## Finding the thickness of a film with (111) faces at which Rb2PdCl6 (Fm-3m) reaches a target electron affinity

Which thickness of a film with (111) faces gives Rb2PdCl6 (Fm-3m) an electron affinity of 5.37 eV? We accept results within 0.01 eV. The calculations use CP2K with PBEsol. The choice is limited to 5.7, 11.4, 17.1 and 22.8 Å. A run at a setting in between is not possible.

The first setting is 17.1 Å. It gives 5.44 eV. The value is too high. We do not yet know the direction, so a second run is made at 11.4 Å. The result is 5.37 eV. That is within the tolerance, so the search stops here.